**Picking a crystal with a set maximum gap near the Fermi level from phosphorus-doped crystals**

Which of these 11 phosphorus-doped crystals has a maximum gap near the Fermi level of 0.83 eV, give or take 0.07 eV? One candidate at a time, r2SCAN calculations in GPAW answer that. Based on earlier calculations, the candidates have the following distance to the site's neighbours:

| candidate | crystal structure | defect | mean distance to neighbours (Å) |
|---|---|---|---|
| SiC | wurtzite | P-doped, cell of 48 atoms | 2.16 |
| TiSn3S8 | R-3m | P-doped, cell of 24 atoms | 2.59 |
| Na2PdC2 | P-3m1 | P-doped, cell of 30 atoms | 1.59 |
| Be2C | antifluorite | P-doped, cell of 24 atoms | 2.09 |
| Si5Ge2 | Imm2 | P-doped, cell of 28 atoms | 2.35 |
| GeC | P3m1 | P-doped, cell of 30 atoms | 2.26 |
| Zn3Se2S | P3m1 | P-doped, cell of 24 atoms | 2.32 |
| ZnO | zinc blende | P-doped, cell of 32 atoms | 2.25 |
| CdCu2SnS4 | I-42m | P-doped, cell of 32 atoms | 2.36 |
| SiGe9 | I-4 | P-doped, cell of 40 atoms | 2.43 |
| Si7Ge | Pm | P-doped, cell of 32 atoms | 2.35 |

To pick the next candidate, it helps that earlier results for phosphorus-doped crystals show the maximum gap near the Fermi level mostly falling as the distance to the site's neighbours rises: a larger distance to the site's neighbours tends to mean a smaller maximum gap near the Fermi level.

The first candidate is P-doped Si7Ge, and its maximum gap near the Fermi level comes out as 0.53 eV. Too low. Moving to a smaller distance to the site's neighbours, the next candidate is P-doped ZnO at 2.25 Å, giving 0.63 eV. A straight line through the last two results puts the target at a distance to the site's neighbours of about 2.05 Å. Of those left, P-doped Be2C comes nearest (2.09 Å), and it gives 0.81 eV. This crystal matches 0.83 eV within tolerance, which ends the search.